The target is a maximum zone-centre phonon frequency without LO shift of 476.28 cm⁻¹ for Si5Ge3 (P-43m), with a tolerance of 0.70 cm⁻¹. We vary the pressure and calculate each setting with PET-MAD-S 1.6 in UPET. Keep in mind that calculations can be run only at 0, 0.5, 1, 1.5 and 2 GPa, so the answer has to be one of these settings.

The search begins at 0 GPa, with a result of 466.31 cm⁻¹.

Since the first run, at the very edge of the range, fell short of the target, the search could only move one way. The run at 1 GPa followed and returned 473.19 cm⁻¹.

From the last two runs, a linear estimate gives about 1.45 GPa. At 1.5 GPa, the nearest available setting, the result is 476.61 cm⁻¹.

This meets the target of 476.28 cm⁻¹ within the tolerance, so no further runs are needed.

The table below lists all of the runs described above, in the order in which they were made.

```json
[
  {"pressure (GPa)": 0, "max. phonon at Γ, no LO shift (cm⁻¹)": 466.31},
  {"pressure (GPa)": 1, "max. phonon at Γ, no LO shift (cm⁻¹)": 473.19},
  {"pressure (GPa)": 1.5, "max. phonon at Γ, no LO shift (cm⁻¹)": 476.61}
]
```